Of 15 crystals that contain iron, which reaches a density of 4.49 g/cm³, within 0.20 g/cm³? Calculations with PBEsol in VASP answer this, one candidate at a time.

Known mean atomic mass of the candidates:

| candidate | structure | mean atomic mass (u) |
|---|---|---|
| MnFeCoNi9 | P4mm | 58.16 |
| Ti2FeMo | P2/m | 61.88 |
| Mn2Fe2Ni3Pt | Amm2 | 74.09 |
| FeCoGe2 | P2_1 | 65.01 |
| ZrTiFe2Pb2Bi2O12 | C2 | 63.76 |
| FeSi | NiAs type | 41.97 |
| Fe4Ni5Pt | P2/m | 71.19 |
| MnFe2Co3Ni6 | Pmm2 | 57.97 |
| LaFePS | P4/nmm | 64.45 |
| FeAsO3 | R3m | 35.75 |
| TaFePb2O6 | Pmm2 | 74.72 |
| FeSb2 | Pnnm | 99.79 |
| Fe5Co3NiPt | Amm2 | 70.98 |
| FeCoPt2 | P4/mmm | 126.23 |
| SrFe2As2 | I4/mmm | 69.83 |

Within crystals that contain iron, earlier results show mean atomic mass and density mostly rising together, a higher mean atomic mass with a higher density. This guides the search. The search starts with Fe4Ni5Pt, which gives 10.45 g/cm³. The value lies above the target, so FeAsO3 is chosen for its lower mean atomic mass, 35.75 u. It yields 4.53 g/cm³. After two runs, FeAsO3 meets the target with 4.53 g/cm³.